For WSiGe (I4mm), we look for the biaxial strain in the (001) plane that gives a mean nearest-neighbour distance of 2.6521 Å within 0.0005 Å, using revPBE calculations in VASP. The setup permits runs at 0, +0.5, +1 and +1.5 %. No intermediate or further settings enter the calculation.

Starting at 0 %, we find 2.6560 Å. With the first setting at the edge of the range and its value too high, the search has only one direction to go. It proceeds to +0.5 %, which gives 2.6547 Å. Drawing a straight line through the last two results, we expect the target at about +1.50 %. The run at +1.5 %, the nearest setting, yields 2.6469 Å. A straight line through the two latest runs points to about +0.83 %. The closest available setting, +1 %, returns 2.6519 Å. This lies within the tolerance, and the search ends after four runs.